**A search over crystals that contain zinc for a given transverse speed of sound**

Among 8 crystals that contain zinc, I looked for one with a transverse speed of sound of 2.00 km/s to within 0.03 km/s. The calculations were done with SevenNet-l3i5 in SevenNet, one candidate at a time.

The table below lists the volume per atom for each candidate, taken from earlier calculations.

```
candidate    structure  volume per atom (Å³)
MgZn3Se2S2         R3m                 22.65
Zr3HfZn4O12         R3                 12.11
Zn2Hg2Te3S        Pmm2                 30.41
MgZnGe2O6         C2/c                 11.65
MgZn2SeS2         P3m1                 22.32
Mg2ZnCd3O6        P2/m                 12.36
MgZnCd4O6           Cm                 15.32
ZnCdW2O8            P2                 12.45
```

What helps here is that, for crystals that contain zinc, earlier results show a larger volume per atom mostly going with a lower transverse speed of sound. I picked candidates on that basis.

1. Starting with MgZnGe2O6, the result was 2.84 km/s.
2. That is too high, so the next candidate has a larger volume per atom: MgZn3Se2S2, with 22.65 Å³. It gave 2.29 km/s.
3. A linear estimate from the last two results points to a volume per atom of about 28.45 Å³. I took Zn2Hg2Te3S, the nearest of those left with 30.41 Å³, and got 1.55 km/s.

After three runs, the search has come up empty. Going by the results so far and the rule we used to steer it, the crystal we want should have a volume per atom between 22.65 Å³ and 30.41 Å³, but none of the remaining candidates falls in that range. The closest we got was MgZn3Se2S2, at 2.29 km/s.